Finding a crystal with a set quasiparticle mass enhancement among crystals that contain ruthenium

The task is to find which of 14 crystals that contain ruthenium has a quasiparticle mass enhancement of 1.900, within 0.030. The quasiparticle mass enhancement is calculated for one candidate at a time, with PBEsol+DMFT in w2dynamics 1.1.5 on the bands of Quantum ESPRESSO 7.5. The crystal structures had been relaxed with PBEsol before these calculations. The DMFT results are for the paramagnetic state at 600 K.

The maximum lasting d-shell moment of each candidate is known from earlier calculations. The table lists these values.

```
candidate,structure,max. lasting moment of a d shell (μB)
Ni2PtRu3,Pmma,0.3
RuSbO3,R3c,0.2
GaCoCuRu,P4mm,0.6
AgRu,CsCl type,0.5
RuMo,Pmma,0.1
Co3Ni2IrRu2,Pmmm,0.9
RuWMoO8,Cm,0.3
PtRu,P4/mmm,0.2
TaAlCoRu,P4mm,0.3
GaCo4Ru3,P4/mmm,0.4
BaRuO3,cubic perovskite,1.0
AgRu,P4/mmm,0.4
Al4Co3Ni2Ru3,P2/m,0.4
GaRu3Ge2,P6/mmm,0.3
```

For crystals that contain ruthenium, earlier results link maximum lasting d-shell moment and quasiparticle mass enhancement. A higher value of one mostly comes with a higher value of the other. The choice of candidates follows this. PtRu is calculated first. It gives 1.190. The value is below the target. The next candidate should have a larger maximum lasting d-shell moment. Co3Ni2IrRu2 has 0.9 μB, and it gives 1.882. The target of 1.900 is reached within the tolerance. This crystal is the answer, found after two runs.